Finding which of the 10 crystals of space group R-3c that contain oxygen has an elastic constant C11 of 330 GPa, within 9 GPa, meant calculating the candidates one after the other, which I did with r2SCAN in the unnamed code.

The following table gives the volume per atom of all the candidates, as found in earlier calculations.

| candidate | volume per atom (Å³) |
|---|---|
| Rh2O3 | 10.6 |
| Sc2O3 | 11.7 |
| Al2O3 | 8.5 |
| AlInO3 | 9.9 |
| AlBO3 | 7.9 |
| GaBO3 | 8.6 |
| Y2O3 | 14.6 |
| Ga2O3 | 9.6 |
| CdCO3 | 11.5 |
| In2O3 | 12.8 |

For crystals of space group R-3c that contain oxygen, earlier results show the volume per atom and elastic constant C11 mostly move in opposite directions: where the volume per atom is larger, the elastic constant C11 is mostly lower. That guided the choice.

The search began with Al2O3, at 500 GPa.

To bring the value down, the next candidate needed a larger volume per atom, so I took Sc2O3 (11.7 Å³), which gave 334 GPa.

That matches 330 GPa, so this crystal is the one the search was after.